For GaAlSb2 (R3m), we search for the thickness of a film with (11-20) faces that gives an ionisation energy of 4.53 eV, within 0.01 eV. Each run uses revPBE in GPAW. We relax the crystal structures with PBE before these calculations. The workflow accepts only 4.4, 6.6, 8.8 and 11 Å as settings, so the answer has to come from this list.

We start at 11 Å and get 4.45 eV. Our first run sits at an extreme setting, and its value comes out too low. Only settings on one side remain, so we try 8.8 Å next, which gives 4.48 eV. The last step goes the right way but not far enough, so we continue to 6.6 Å. It gives 4.53 eV. That is close enough to the target of 4.53 eV, and the search ends.